Finding the share of S replaced by Te that gives CdS (zinc blende) a target density

The question here is at which share of S replaced by Te the density of CdS (zinc blende) reaches 5.379 g/cm³, within 0.050 g/cm³, and we answer it with MACE-MPA-0+D3(BJ) calculations in MACE 0.3.16. Runs are only possible at the following settings: 0, 25, 50, 75 and 100 %.

The search begins at 25 %, where the value is 5.085 g/cm³.

Since the value is too low and one point alone gives no direction, we try 50 % next, which yields 5.361 g/cm³. With that, the result sits within the tolerance of the target, and the search closes after two runs.